Task: find the pressure at which Tl (hcp) has a Fermi velocity of 11.49 ×10⁵ m/s (tolerance 0.03 ×10⁵ m/s). Calculations are run with r2SCAN+D4 in VASP 6.6.1. Relaxation of the structures had been done with r2SCAN in advance. The available settings are limited to 0, 0.5, 1 and 2 GPa.

A first run at 0 GPa gives 11.30 ×10⁵ m/s. The first run was made at an end of the available range and gave a value that was too low, so only settings on one side remain. 0.5 GPa was run next and gave 11.50 ×10⁵ m/s. This is within the tolerance, and the search ends.